We are looking for a crystal among 9 crystals that contain germanium whose elastic constant C44 is 51 GPa, to within 1 GPa. Each candidate is calculated with WC in SIESTA, one after the other.

For each candidate, the formation energy is known from previous calculations, as listed below.

<table>
<tr><th>candidate</th><th>formation energy (eV/atom)</th></tr>
<tr><td>Zn2Ge (antifluorite)</td><td>0.174</td></tr>
<tr><td>GeTe (R3m)</td><td>-0.122</td></tr>
<tr><td>GeSn (P3m1)</td><td>0.075</td></tr>
<tr><td>GePb2C (R3m)</td><td>1.045</td></tr>
<tr><td>HfGeO4 (I-4m2)</td><td>-2.543</td></tr>
<tr><td>GeSn (P-3m1)</td><td>0.119</td></tr>
<tr><td>MgGeN2 (R3m)</td><td>-0.573</td></tr>
<tr><td>NaGe2 (CdI2 type)</td><td>-0.055</td></tr>
<tr><td>MgGeN2 (R-3m)</td><td>-0.626</td></tr>
</table>

We let earlier results guide the search. For crystals that contain germanium, those with a higher formation energy have mostly shown a lower elastic constant C44. The search begins with GeSn (P3m1), with an elastic constant C44 of 24 GPa. The target lies higher, so we went to a crystal with a lower formation energy: MgGeN2 (R-3m), at -0.626 eV/atom, which gives 131 GPa. The last two results define a straight line that reaches the target at a formation energy of about -0.102 eV/atom. Among those left, GeTe is closest (-0.122 eV/atom), and its result is 51 GPa. That matches the target of 51 GPa within the tolerance, and the search ends after three runs.